This report covers a search for the strain along [100] under uniaxial stress that gives YNb (Cm) a mean nearest-neighbour distance of 2.897 Å within 0.001 Å, based on PBE calculations in VASP 6.6.1. No settings other than -3, -2, -1 and 0 % can be run.

Starting at 0 %, the result is 2.904 Å. The result so far is too high, and stretching a crystal usually moves its atoms apart. On that basis the search continues with -2 %, which returns 2.888 Å. The last two runs, joined by a straight line, point to roughly -0.9 %. Run at -1 %: 2.896 Å. This agrees with the target within tolerance, which ends the search.